This search covers 10 crystals of three elements. The target is a band gap of 1.661 eV, within 0.080 eV. PBE calculations in FLEUR are run for one candidate at a time. All calculations start from structures that PBEsol had already relaxed. The following table gives the mean atomic mass of all candidates. These values were available before the search.

```
candidate	mean atomic mass (u)
MgCuSn (half-Heusler)	68.9
CsCu2I3 (Cmcm)	106.8
MgZn2O3 (P6_3mc)	33.8
AlGa2N3 (P-3m1)	34.7
TaNbSb4 (P2/m)	126.8
Nb6InPb (Pm-3)	109.9
Na2ClF (R-3m)	25.1
Ti2NbRu3 (P4/mmm)	82.0
Ca2HgSb (Heusler)	100.6
Mg3AsP (Pmm2)	35.8
```

Earlier results indicate a rule for crystals of three elements. Those with a higher mean atomic mass mostly show a smaller band gap. The search relies on this rule.

Candidate one is TaNbSb4. Its calculated band gap is 0.000 eV.

The value is below the target. The next candidate needs a lower mean atomic mass. Ti2NbRu3 has 82.0 u and gives 0.000 eV.

Too low, so we move to a lower mean atomic mass. The candidate is Mg3AsP, at 35.8 u. The calculation yields 1.248 eV.

The target is higher than this result. A candidate with a lower mean atomic mass is therefore chosen. Na2ClF, at 25.1 u, gives 4.320 eV.

The target is estimated at a mean atomic mass of about 34.4 u by a straight line through the last two points, and AlGa2N3, with 34.7 u, is the closest remaining choice. It gives 1.677 eV.

This crystal meets the requirement. The search ends after five runs.